# Films that contain niobium: selection of a candidate by work function

The task is to identify which of 11 films that contain niobium has a work function of 3.5 eV, within 0.1 eV. The work function is calculated with PBE in GPAW, one candidate at a time.

The mean nearest-neighbour distance of each candidate is known from earlier calculations and is listed below.

| candidate | crystal structure | film | mean nearest-neighbour distance (Å) |
|---|---|---|---|
| NbC(0001) | – | 9 Å, Nb at the surface | 2.10 |
| Nb2GeSe(100) | Imm2 | 3.4 Å | 2.58 |
| TaNbWC3(010) | Imm2 | 4.4 Å | 2.13 |
| Ti3Ta2NbC6(100) | C2/m | 14.0 Å | 2.15 |
| ScNbRu2(110) | – | 9 Å, Nb at the surface | 2.65 |
| TiTaNbC3(110) | I4mm | 8.9 Å | 2.12 |
| Hf2Nb3C5(001) | – | 11 Å, Hf at the surface | 2.21 |
| NbReSi4(100) | C2/m | 4.0 Å | 2.56 |
| NbW(010) | Cmme | 9.2 Å | 2.74 |
| Nb2MoSi6(0001) | – | 13 Å, Mo at the surface | 2.55 |
| Ta2NbCo9(0001) | P-3m1 | 12.6 Å | 2.52 |

Since earlier results for films that contain niobium show a larger work function mostly where the mean nearest-neighbour distance is larger, the candidates are chosen with this in view.

1. The search begins with Ta2NbCo9(0001), which gives 4.9 eV.
2. Since the result is too high, the search moves to a smaller mean nearest-neighbour distance. The candidate NbC(0001), whose mean nearest-neighbour distance is 2.10 Å, gives 3.5 eV.

The search among the crystals is therefore complete, with this crystal meeting the target of 3.5 eV.